The question addressed is at which strain along [001] under uniaxial stress the band gap of La2Zr2O7 (Fd-3m) reaches 3.945 eV, within 0.007 eV. This is answered by PBE calculations in CP2K 2026.2. Runs are possible at 0, +1.5, +3 and +4.5 % and at no other settings.

A first run was made at 0 %, giving 4.024 eV.

The first run used an extreme setting and gave too high a value. The search can therefore proceed in one direction only, and +3 % is selected next. The result is 3.944 eV.

As the target is reached within the tolerance, the search is stopped. Two runs were made in all.